For Ti3WTe3Se5 (P3m1), the share of Te replaced by S is varied until the lattice parameter c comes to 26.4443 Å within 0.0400 Å, with each run calculated by rVV10 in the unnamed code. The available settings are 0, 33.3, 66.7 and 100 %, and runs at settings in between are not possible.

The first run, at 100 %, gives 25.1836 Å. Too low at the extreme setting means the remaining settings are all on one side. The next run uses 66.7 % and returns 25.8261 Å.

From the last two runs, a straight line puts the target at about 35 %. Closest to that is 33.3 %, with a result of 26.4388 Å. Being within the tolerance, this result concludes the search.

For reference, all runs carried out so far are collected here in the order they were made.

| share replaced (%) | c (Å) |
|---|---|
| 100 | 25.1836 |
| 66.7 | 25.8261 |
| 33.3 | 26.4388 |